# Finding the strain along [100] under uniaxial stress that gives AlIn6As7 (Cm) a chosen volume per atom

We want the strain along [100] under uniaxial stress that brings the volume per atom of AlIn6As7 (Cm) to 28.74 Å³, to within 0.01 Å³. Calculations with MACE-MPA-0 in MACE 0.3.16 are used to find it. Runs are limited to -1.6, -0.8, 0, +0.8 and +1.6 %, and no other setting can be chosen.

A first run at 0 % yields 28.69 Å³. The current value is too low. Since stretching a crystal usually gives it more volume, the next setting has to lie on the side that corrects this, which is +0.8 %. It gives 28.74 Å³. This meets the target within the tolerance, and the search is complete after two runs.